We look for the pressure that brings the band gap of GaInO3 (C2/m) to 1.668 eV (tolerance 0.020 eV), using LDA in SIESTA. The geometries are those relaxed beforehand with PBE. Runs are possible only at 0, 2.5, 5 and 10 GPa.

At 0 GPa, the first result is 1.184 eV. The first run sits at an end of the available range, and its value is too low. This leaves settings on one side only. The next run uses 5 GPa and gives 1.435 eV. The linear estimate from the last two runs is about 9.6 GPa. We run at 10 GPa, the closest available setting, and get 1.655 eV. With this result inside the tolerance, the search ends. It takes three runs in all.